# Tuning the minimum direct gap of Y2HfTiO7 (Cm) through the biaxial strain in the (010) plane

The question here is at which biaxial strain in the (010) plane the minimum direct gap of Y2HfTiO7 (Cm) comes to 4.73 eV, to within 0.01 eV. Calculations with rSCAN in GPAW 26.7.0 are used to find it. The crystal structures used here had been relaxed beforehand with PBE. Keep in mind that runs are possible at -3, -2, -1 and 0 % and at no other settings.

We start with 0 % and obtain 4.77 eV. Too high at the first, end-of-range setting. That leaves settings on one side only. The next, -2 %, gives 4.73 eV. This is within the tolerance, so the search ends here.